## Screening crystals that contain aluminium for a given minimum direct gap

The aim of this search is a minimum direct gap of 3.42 eV within 0.10 eV among 10 crystals that contain aluminium. The minimum direct gap of each candidate was calculated individually with optB88-vdW in SIESTA. I took the geometries from a prior relaxation with PBEsol. The following table lists the mean atomic mass of each candidate, which was known before the search.

```
candidate      structure  mean atomic mass (u)
AlGa4As4P            R3m                 63.65
InAlSb2               Cm                 96.33
YAlO3               R-3c                 32.78
YSc2Al3N6             Cm                 28.65
TiAl2O5           Cmc2_1                 22.73
Sr4AlGa3Si4H4       P3m1                 43.94
Y4AlN5              R-3m                 45.26
AlIn3N4              R3m                 53.43
AlGa3In2N6          P31m                 45.82
AlCuO2              R-3m                 30.63
```

Earlier results for crystals that contain aluminium show that those with a higher mean atomic mass mostly have a smaller minimum direct gap. I used this to guide the choice of the next candidate.

The first candidate is InAlSb2, whose minimum direct gap comes out as 0.52 eV.

Since the result falls short of the target, the next candidate has a lower mean atomic mass. I took AlIn3N4 (53.43 u) and obtained 0.28 eV.

The result of AlIn3N4 departs from the expected trend and moves away from the target, so more than the mean atomic mass is involved. The search went on. To raise the result, I turned to TiAl2O5, which has a lower mean atomic mass of 22.73 u. Its result is 3.43 eV.

For TiAl2O5, I obtain 3.43 eV, which satisfies the target after three runs.